The question is which of 10 crystals that contain selenium reaches a formation energy of -0.94 eV/atom, within 0.03 eV/atom. I compute the candidates one by one with PBE+D3(BJ) in VASP 6.6.1. From earlier calculations, I already have the volume per atom for every candidate:

```
candidate      structure  volume per atom (Å³)
GeSn4Se10          P-3m1                24.879
Hf2TaSe4S2            Cm                22.186
GaIn3Se3S           P3m1                27.215
TaWSeS3               Cm                18.469
W3MoTe2Se5S           Pm                20.716
BiSe               P-3m1                29.114
InBi2SbTe4Se2         Cm                30.576
NbBiSe2S2             Pm                24.245
HfPt2TeSe2S3          Cm                21.510
BiSb3Se6             R3m                26.688
```

Among crystals that contain selenium, those with a larger volume per atom have mostly shown a higher formation energy in earlier results. I relied on this when selecting candidates. The first candidate is W3MoTe2Se5S, with a formation energy of -0.49 eV/atom. Since the value is above the target, I choose TaWSeS3, whose volume per atom is smaller at 18.469 Å³. Its result is -0.95 eV/atom. This crystal meets the target of -0.94 eV/atom, which ends the search.